This record addresses the following question: at which biaxial strain in the (010) plane does the density of Ir3Te5Se (Cm) reach 9.93 g/cm³, within 0.02 g/cm³? The answer is determined by calculations with PBE in CP2K 2026.2. Results exist for the settings -1.6, -0.8, 0, +0.8 and +1.6 % only. Intermediate settings were not computed.

The first run, at 0 %, gives 9.81 g/cm³. As stretching a crystal usually lowers its density, and the value obtained so far was too low, the search continued with -1.6 %. The result was 10.03 g/cm³. On a straight line through the last two results, the target lies at approximately -0.87 %. At -0.8 %, the closest available setting, the value is 9.92 g/cm³. With this result the target of 9.93 g/cm³ is met within the tolerance, and the search ends.